Searching crystals of two elements for a target minimum direct gap

Among 14 crystals of two elements, one with a minimum direct gap of 5.55 eV (tolerance 0.20 eV) is wanted. Candidates are calculated singly with GLLB-SC in GPAW. The crystal structures were relaxed beforehand with PBEsol. For all candidates, the mean atomic mass is known in advance:

| candidate | structure | mean atomic mass (u) |
|---|---|---|
| AgI | rock salt | 117 |
| Rb2S3 | Cmc2_1 | 53 |
| RuAs2 | Pnnm | 84 |
| LiI | zinc blende | 67 |
| KTe | P-62m | 83 |
| ZnCl2 | I-42d | 45 |
| K2Se3 | Cmc2_1 | 63 |
| ZnTe | zinc blende | 96 |
| BAs | zinc blende | 43 |
| ZrSe2 | P4_2/nmc | 83 |
| TeSe5 | C2 | 87 |
| GeC | R-3m | 42 |
| Si3N4 | I-43d | 20 |
| InP | wurtzite | 73 |

Among crystals of two elements, a higher mean atomic mass has mostly gone with a smaller minimum direct gap in earlier results. The search uses this to pick candidates. Starting with InP, we obtain a minimum direct gap of 1.57 eV. Too low. The next candidate, Si3N4, has a lower mean atomic mass of 20 u and gives 7.02 eV. The last two results, on a straight line, reach the target at a mean atomic mass of about 34 u. We take GeC (42 u), the nearest remaining, and get 2.04 eV. No untried candidate has a mean atomic mass between 20 u and 42 u, which is where the results and the search rule place the wanted crystal. The search therefore stops after three runs. Of all results, the one for Si3N4 came closest, at 7.02 eV.